### Which of the crystals of four elements has the transverse speed of sound we want?

Among 12 crystals of four elements, we want one whose transverse speed of sound comes to 1.614 km/s, within 0.100 km/s. The calculations use PBEsol in VASP, one candidate at a time.

Here is the mean nearest-neighbour distance for each candidate, as found in earlier calculations:

\begin{tabular}{lrr}
\hline
candidate & structure & mean nearest-neighbour distance (Å) \\
\hline
Zn2HgSe2S & Imm2 & 2.4287 \\
Al2InAs2N & I-4m2 & 2.2538 \\
Na2YTe2F & Cmmm & 2.7052 \\
Cs2TiAg2Se4 & P4\_2/mcm & 2.7349 \\
YAl2GaN4 & C2/m & 2.0537 \\
Hf2SiSnO8 & I-4m2 & 1.8387 \\
AlGa3SbAs3 & Pmm2 & 2.4763 \\
Sr2TiMnO6 & Fm-3m & 2.0576 \\
Ag2HgSiTe4 & I-42m & 2.6304 \\
Al3GaSbAs3 & R3m & 2.4938 \\
CsSnICl2 & P4/mmm & 3.0646 \\
Au2HgSiTe4 & I-42m & 2.6354 \\
\hline
\end{tabular}

For crystals of four elements, a larger mean nearest-neighbour distance mostly goes with a lower transverse speed of sound, as earlier results show. That helps us decide which candidate to try.

1. Our first candidate, YAl2GaN4, gives 4.750 km/s.
2. To bring the value down, we go to a crystal with a larger mean nearest-neighbour distance: CsSnICl2, at 3.0646 Å. This gives 1.556 km/s.

This crystal matches the target of 1.614 km/s, so we are done after two runs.